For In2AsN (R3m), the aim is a mean nearest-neighbour distance of 2.3345 Å, within 0.0006 Å. The biaxial strain in the (11-20) plane is varied, and each setting is calculated with PBE in SIESTA. No settings other than -0.5, 0, +0.5 and +1 % can be run.

At 0 %, the first calculation gives 2.3410 Å.

The value so far is too high. It is known that stretching a crystal usually moves its atoms apart. The next run therefore uses -0.5 %, which gives 2.3348 Å. This lies within the tolerance of the target, and the search ends.